**Search among crystals of space group Imm2 for a given minimum optical phonon frequency**

Out of 11 crystals of space group Imm2, I want one whose minimum optical phonon frequency comes to 106.42 cm⁻¹ within 2.00 cm⁻¹. The calculations use r2SCAN in VASP 6.6.1, and I do them for one candidate at a time. For each candidate, the mean nearest-neighbour distance is known from earlier calculations:

```
candidate  mean nearest-neighbour distance (Å)
Si2Ge3Sn                                 2.432
Si3Ge                                    2.364
Al2InAsP2                                2.414
SiGe5                                    2.419
In3AsPN                                  2.408
B3As2P                                   1.996
Al3As2P                                  2.401
In3SbAsP                                 2.652
Mg3Te2Se                                 2.653
Al3SbAs2                                 2.492
GaIn2N3                                  2.024
```

Earlier results for crystals of space group Imm2 show that those with a larger mean nearest-neighbour distance mostly have a lower minimum optical phonon frequency. This relation guides the choice among the candidates. First run: Si2Ge3Sn, giving 73.40 cm⁻¹. Since the result is below the target, I picked a crystal with a smaller mean nearest-neighbour distance: Si3Ge, at 2.364 Å. It gives 80.47 cm⁻¹. That is too low, so the next candidate should have a smaller mean nearest-neighbour distance. I chose GaIn2N3, whose mean nearest-neighbour distance is 2.024 Å. It gives 107.42 cm⁻¹. This crystal meets the criterion, so I stopped after three runs.